**Adjustment of the strain along [001] under uniaxial stress to reach a chosen volume per atom for Ti4PtSi3 (Pm)**

Target: a volume per atom of 15.67 Å³ for Ti4PtSi3 (Pm), within 0.02 Å³. The setting varied is strain along [001] under uniaxial stress, and each run is carried out with PBE in VASP 6.6.1. Calculations can be carried out only at -3, -1.5, 0, +1.5 and +3 %, so any answer is restricted to these settings.

The search begins with a run at 0 %. The result is 15.70 Å³.

At this point the result is too high. It is known that stretching a crystal usually gives it more volume, so the search moves to -1.5 %, obtaining 15.62 Å³.

The workflow reports no suitable setting. The target, 15.67 Å³, falls between the results of the adjacent settings -1.5 % and 0 %, and neither is within the tolerance. 0 % is the closer, giving 15.70 Å³. A linear estimate puts the crossing at about -0.6 %.